**Screening crystals that contain cobalt for a target density**

We looked for a crystal with a density of 6.2 g/cm³, within 0.1 g/cm³, among 9 crystals that contain cobalt. Each candidate was calculated in turn with PBE in the unnamed plane-wave code.

For every candidate, the mean atomic mass had been known beforehand. The values are given below.

```
candidate	mean atomic mass (u)
CoCu (C2/m)	61.24
ZrCo2Si2 (I4/mmm)	53.05
Ti3Co2NiSi3 (Amm2)	44.93
InFe2Co4Sb (R-3m)	73.00
CaCoAgAs2 (I-4m2)	71.34
Al2GaCo2Pt (Cmmm)	72.77
GaCoAgSb (Pmn2_1)	89.57
Mn3Al2Co6Sb (P-3m1)	57.84
Fe5Co2Pt3 (P4/mmm)	98.23
```

In choosing among the candidates, use was made of earlier results for crystals that contain cobalt: those with a higher mean atomic mass had mostly shown a higher density.

1. The first crystal calculated was GaCoAgSb. Its density came out at 8.5 g/cm³.
2. The result exceeded the target, and a candidate with a lower mean atomic mass was chosen, CaCoAgAs2 at 71.34 u. This gave 6.2 g/cm³.

This crystal was therefore the one sought, and the search ended after two runs.